The task: find the strain along [110] under uniaxial stress at which Cr3Ir (Pm-3n) has a uniaxial stress of 2.83 GPa, to within 0.30 GPa. We compute with PET-OMAD-S in UPET. Only -1.6, -0.8, +0.8 and +1.6 % are available as settings for the runs.

At +1.6 %, the first calculation yields 3.44 GPa. We know that more stretching needs more tensile stress. With the current value too high, this points to -0.8 %, which yields -1.90 GPa. The runs at -0.8 % and +1.6 % bracket the target. We try +0.8 % in between and obtain 1.76 GPa. Neither +0.8 % nor +1.6 % gives a result within the tolerance, although the target 2.83 GPa lies between them and no setting exists in between. The best available choice is +1.6 %, with 3.44 GPa. A linear estimate puts the target near +1.31 %.